### Tuning the minimum direct gap of CdS (wurtzite) through the biaxial strain in the (10-10) plane

We search for the biaxial strain in the (10-10) plane that gives CdS (wurtzite) a minimum direct gap of 1.442 eV within 0.008 eV. The minimum direct gap is calculated with r2SCAN in Quantum ESPRESSO. Structure relaxation had been done separately with PBEsol. Only the settings -1, 0, +1 and +2 % are available for calculation.

At 0 %, the first run yields 1.525 eV.
The value is too high. The direction is not yet known, so a further run is made at +1 %. It yields 1.447 eV.
The target is met within the tolerance. The search ends with this run.